Goal: find the pressure at which GaInP2 (P3m1) has a c-axis lattice thermal conductivity at 300 K of 35.6 W/(m K), within 0.1 W/(m K). We use PBEsol calculations in VASP. The data set covers 0, 0.5, 1 and 1.5 GPa and no other settings.

The search begins at 0 GPa, with a result of 37.6 W/(m K).
The first result, from an end setting, was too high. Settings on one side are all that is left. We try 1 GPa next. The result is 36.3 W/(m K).
A straight line through the last two runs reaches the target at about 1.54 GPa. The nearest available setting is 1.5 GPa. It gives 35.6 W/(m K).
This is close enough to 35.6 W/(m K). The search is complete.

All runs from this search are listed below in the order they were made.

```
pressure (GPa)  c-axis lattice thermal conductivity at 300 K (W/(m K))
0                                                                 37.6
1                                                                 36.3
1.5                                                               35.6
```